Search among 11 crystals that contain aluminium for a density of 4.96 g/cm³, tolerance 0.05 g/cm³. Each candidate run separately with PET-OMat-S in UPET 0.3.1. Each candidate's mean atomic mass is already available. Here it is.

```
candidate	mean atomic mass (u)
Ti2AlSn (P6_3/mmc)	60.4
AlGaIn4As5P (Cm)	80.1
AlGaIn2Se3S3 (P1)	65.9
TiTaAl9Ni (Fmm2)	44.2
Cs2NaAlH6 (Fm-3m)	32.2
Al4Ga2Sb3As2P (Pm)	66.1
AlGaBi2 (P-4m2)	128.7
YScAlN3 (Pmmm)	33.8
Al2Ga2SiO8 (C2/m)	26.9
ZrZnAl2N4 (Pm)	33.3
Al2SbP (P4/mmm)	51.7
```

Earlier results on crystals that contain aluminium: mean atomic mass and density mostly rise together. A higher mean atomic mass usually means a higher density. This guides which candidate to try. First candidate: AlGaBi2. Density: 6.33 g/cm³. Too high. Next comes AlGaIn4As5P, whose mean atomic mass is lower at 80.1 u. Its result is 4.93 g/cm³. That matches the target of 4.96 g/cm³. This is the crystal we looked for.